This section locates, by PET-OMAD-S calculations in UPET, the biaxial strain in the (11-20) plane for which the strain normal to the plane of NaLiTaNbO6 (R3) equals 0.95 % within 0.20 %. Calculations are available only at -3, -1.5, +1.5 and +3 %.

A first run at +1.5 % returns −0.81 %.

It is known that a crystal that is stretched in a plane usually gets thinner across it. As the result was too low, the search moved to −1.5 % and obtained 0.87 %. This value falls within the tolerance, and no further runs are needed.